We want the biaxial strain in the (0001) plane at which the density of states near the Fermi level of Zr2NCl (P-6m2) reaches 0.40 states/eV per atom, within 0.01 states/eV per atom. PBE calculations in PySCF answer this. We restrict the search to the settings we can compute, which are -1.2, 0, +1.2 and +2.4 %.

At 0 % the calculation gives 0.37 states/eV per atom.

This is below the target. We do not yet know the direction, so a second run at +1.2 % follows. It yields 0.40 states/eV per atom.

We are within the tolerance now, and the search stops after two runs.